Finding the share of Ga replaced by Al that gives GaSb (zinc blende) a target density

We want the density of GaSb (zinc blende) to come to 4.1 g/cm³, give or take 0.1 g/cm³, and we look for the share of Ga replaced by Al that does this. Each run is a PBE+D3 calculation in SIESTA. The available settings are 0, 25, 50, 75 and 100 %, and no others can be used for a run.

The first run, at 25 %, gives 5.0 g/cm³. We are above the target and need a second point to find the direction. At 0 % the result is 5.3 g/cm³. That moved us away from the target. The next run is at 50 %, on the other side, and gives 4.7 g/cm³.

The last step went the right way but not far enough, so we go further, to 75 %. This gives 4.4 g/cm³. That step helped but did not reach the target, so we continue to 100 % and get 4.1 g/cm³. With this, we are within the tolerance of the target, and no further runs are needed.